# A hunt through crystals of space group Cm for a given mean nearest-neighbour distance

There are 14 crystals of space group Cm to choose from. We want one with a mean nearest-neighbour distance of 1.587 Å, give or take 0.040 Å. Each candidate is calculated in turn with PET-MAD-S 1.6+D3(BJ) in UPET 0.3.1. One property is known from the start: the mean atomic mass. The table lists it for every candidate.

```
candidate      mean atomic mass (u)
BiSb3Te3Se3                  119.40
Al3In3As2P4                   58.26
AlIn7S8                       67.95
AlGa3P2N2                     40.76
AsPN2F4                       26.24
Si2SeS3                       38.55
MgZnO2                        30.42
ZnCdSeS                       72.21
AlGa2BP4                      37.64
BiSbTe2Se                    132.98
Cd3Te2S                      104.08
Zn3TeSeS                      72.46
NaLi2Sc3N3Cl3                 26.68
Mo4TeSe4S3                    76.96
```

The choice follows a trend seen in earlier results for crystals of space group Cm. In these crystals, the mean nearest-neighbour distance mostly rises with the mean atomic mass. A higher mean atomic mass usually means a larger mean nearest-neighbour distance.

1. The search begins with NaLi2Sc3N3Cl3. The calculation gives 2.277 Å.
2. The result is above the target. We turn to a crystal with a lower mean atomic mass: AsPN2F4, at 26.24 u. Its result is 1.610 Å.

So the search has found its crystal. It took two runs.